The density of Ti4Co5Ni (P4/mmm) should come to 7.173 g/cm³, within 0.009 g/cm³. I searched for the biaxial strain in the (110) plane that does this, using PET-OMat-S in UPET. Keep in mind that the settings are limited to -1, -0.5, 0, +0.5 and +1 %.

First I tried 0 %. The result was 7.131 g/cm³. The value is too low. From physics, stretching a crystal usually lowers its density. So the next run uses -1 %. The result is 7.221 g/cm³.

A straight line through the two latest results hits the target near -0.47 %. The nearest setting is -0.5 %, and there the result was 7.175 g/cm³. This lies within the tolerance of the target. The search took three runs.